The question is at which pressure the product of resistivity and mean free path of TiSi2 (Fddd) reaches 11.937 ×10⁻¹⁶ Ω m², within 0.010 ×10⁻¹⁶ Ω m². I answer it with PBEsol calculations in Quantum ESPRESSO. The set of settings I can compute is fixed to 0, 2, 4 and 6 GPa, and no other setting can be checked.

Run 1 is at 2 GPa. It gives 12.058 ×10⁻¹⁶ Ω m². This is too high. With only one run, I cannot tell which way to go, so I try 6 GPa next. It gives 11.911 ×10⁻¹⁶ Ω m². The target lies between the results at 2 GPa and 6 GPa, so I run at 4 GPa, which lies between them. It gives 11.985 ×10⁻¹⁶ Ω m². Result of the search: no setting qualifies. The target of 11.937 ×10⁻¹⁶ Ω m² sits between the values from 4 GPa and 6 GPa, two neighbouring settings, and both miss the tolerance. The best I have is 6 GPa, at 11.911 ×10⁻¹⁶ Ω m². A straight line through both results crosses 11.937 ×10⁻¹⁶ Ω m² at about 5.3 GPa.